### Screening of crystals of four elements for a target band gap

The 11 candidates are crystals of four elements, and the aim is a band gap of 1.182 eV within 0.100 eV. Calculations use PBE in the unnamed plane-wave code, one candidate per run. Earlier calculations give the following values of mean nearest-neighbour distance for the candidates.

| candidate | structure | mean nearest-neighbour distance (Å) |
|---|---|---|
| Al3Ga3Bi2As4 | Cm | 2.5309 |
| Al4BiSbAs2 | R3m | 2.5523 |
| SrRu2PbO6 | I-42m | 2.1197 |
| RbBaFe4As4 | Cmmm | 2.5470 |
| HfTiNi2O6 | R3 | 1.9778 |
| Mg4Cu4AsP3 | P-43m | 2.5363 |
| BaSrRu2O6 | Imm2 | 2.1259 |
| Li3Al2GaO6 | C2/m | 1.9827 |
| NaLiSb2Se4 | P2_1/m | 2.7141 |
| MgSi2GeO7 | C2 | 1.6964 |
| GaCuSeS | P-4 | 2.3556 |

Among crystals of four elements, a larger mean nearest-neighbour distance has mostly gone with a smaller band gap in earlier results. The choice is guided by this.

1. First candidate: SrRu2PbO6. Result: 0.000 eV.
2. The value lies below the target. A smaller mean nearest-neighbour distance is therefore sought, and HfTiNi2O6, at 1.9778 Å, gives 1.181 eV.

With this, a crystal matching the target of 1.182 eV is identified. The search ends here.